**Tuning the lattice parameter a of Zr5Si2C3 (R-3m) by pressure**

Target: a lattice parameter a of 3.31 Å for Zr5Si2C3 (R-3m), within 0.01 Å. Setting varied: pressure. Method: PET-OMat-S in UPET. The data set covers 0, 3, 6 and 12 GPa and no other settings.

Run 1 is at 0 GPa. The result is 3.33 Å. The value so far is too high. Since pressure usually shortens the lattice parameters, the next run uses 3 GPa. It gives 3.31 Å. This is close enough to 3.31 Å. The search is complete.